The strain along [0001] under uniaxial stress at which the static permittivity of Y2SeO2 (P-3m1) reaches 14.6 within 0.1 is sought. It is determined by PBE calculations with VASP. Only -2, -1, 0, +1 and +2 % are supported as settings for new runs.

The first run, at 0 %, gives 14.9.

Since the result is too high and one run does not show the direction, -1 % is tried next. The result is 14.6. This result lies within the tolerance of the target value, so no further runs were made.